Target: an ionisation energy of 7.01 eV for SnS2 (CdI2 type), tolerance 0.01 eV. Variable: number of layers. Calculations: r2SCAN+D3(BJ) in VASP. The set of permitted settings is 1, 2, 3 and 5 layers. Runs outside this set are not possible.

Starting at 3 layers, the calculation gives 7.06 eV.

Too high. To establish the direction, the next run is at 5 layers, which gives 7.01 eV. The target of 7.01 eV is met within tolerance, and the search stops here.